### Search for a mean nearest-neighbour distance target among crystals of space group P-6m2

Among 11 crystals of space group P-6m2, a crystal is sought whose mean nearest-neighbour distance is 2.3370 Å ± 0.0300 Å. Candidates are calculated one by one with r2SCAN+rVV10 in the unnamed plane-wave code. The following table gives the known mean atomic mass of all candidates.

| candidate | mean atomic mass (u) |
|---|---|
| HgPbSe2 | 141.43 |
| Y2ScAlO6 | 34.57 |
| WMoTe2S2 | 99.85 |
| TaCoTe2Se2 | 108.84 |
| LaVSe4 | 84.29 |
| ZnPbS2 | 84.17 |
| Cu2SeS | 59.53 |
| MgSiN2 | 20.10 |
| Pd4SiGe | 87.73 |
| ScAlIn2O6 | 39.76 |
| HfGaP2F | 65.83 |

Rule from earlier results, limited to crystals of space group P-6m2: a higher mean atomic mass mostly goes with a larger mean nearest-neighbour distance. This rule guides the choice. Run 1: WMoTe2S2, 2.5680 Å. Since the value lies above the target, ZnPbS2 is chosen for its lower mean atomic mass of 84.17 u. It yields 2.4529 Å. From a straight line through the two latest results, the mean atomic mass sought is about 68.38 u, so HfGaP2F, whose mean atomic mass of 65.83 u is nearest among those remaining, is calculated next. It gives 2.3219 Å. This crystal is the one sought, and the search ends after three runs.